I looked for a crystal among 14 crystals of space group Ima2 whose density is 11.2 g/cm³, allowing 0.3 g/cm³ either way, using r2SCAN in the unnamed plane-wave code on one candidate at a time. Each candidate is listed with its mean atomic mass, known beforehand.

| candidate | mean atomic mass (u) |
|---|---|
| MoSiC2 | 37.01 |
| Lu2SO2 | 82.80 |
| CoSnPb | 128.28 |
| InTlTeSe | 131.44 |
| SiO2 | 20.03 |
| ZnCd3SeS3 | 72.22 |
| AlIn3P2N2 | 57.68 |
| Al2PN | 24.74 |
| HfPbN2 | 103.43 |
| ZrRuSi | 73.46 |
| HfMoSi | 100.84 |
| YInTeSe | 102.57 |
| Tl2SeS | 129.95 |
| TiPbN2 | 70.77 |

In earlier results for crystals of space group Ima2, the mean atomic mass and the density mostly rise together, with a higher mean atomic mass usually meaning a higher density. This guides my choice.

For HfMoSi, the first candidate, I get 10.3 g/cm³.

That is too low, so I take a crystal with a higher mean atomic mass: HfPbN2, with 103.43 u. It gives 9.5 g/cm³.

Against the rule of thumb, HfPbN2 takes the value further from the target. So the mean atomic mass is not the only factor, and the search continues. To bring the value up I go to a higher mean atomic mass: CoSnPb at 128.28 u gives 11.0 g/cm³.

That matches the target of 11.2 g/cm³, so the search ends here after three runs.